## Looking through crystals of space group P2/m for a set value of density

We are looking for a crystal with a density of 5.1 g/cm³, give or take 0.1 g/cm³, among 10 crystals of space group P2/m. Each candidate is calculated in turn with SevenNet-0+D3(BJ), using SevenNet.

For guidance, the known mean atomic mass of each candidate:

| candidate | mean atomic mass (u) |
|---|---|
| Si3SnO8 | 28 |
| BiSbTe3 | 143 |
| In4Se3S3 | 79 |
| ZrHf2TiS8 | 63 |
| Nb2O5 | 38 |
| BiSbSe3 | 114 |
| HfPtSe4 | 115 |
| ZrHf2TiO8 | 52 |
| ZrSnS4 | 56 |
| Li6LaYBi4 | 92 |

The choice is steered by earlier results for crystals of space group P2/m, in which mean atomic mass and density mostly rise together, a higher mean atomic mass going with a higher density.

1. First up is Nb2O5, which gives 4.4 g/cm³.
2. Below target, hence a candidate with a higher mean atomic mass: ZrSnS4, with 56 u, giving 4.3 g/cm³.
3. The rule of thumb fails for ZrSnS4, whose result is further off than before. So more than mean atomic mass is at work here. Carrying on. Since that is too low, In4Se3S3 is run next for its higher mean atomic mass (79 u). It gives 5.5 g/cm³.
4. The last two results, joined by a straight line, point to a mean atomic mass of about 71 u. Running ZrHf2TiS8 (63 u), the nearest remaining, gives 5.0 g/cm³.

This crystal is the one sought, and the search ends.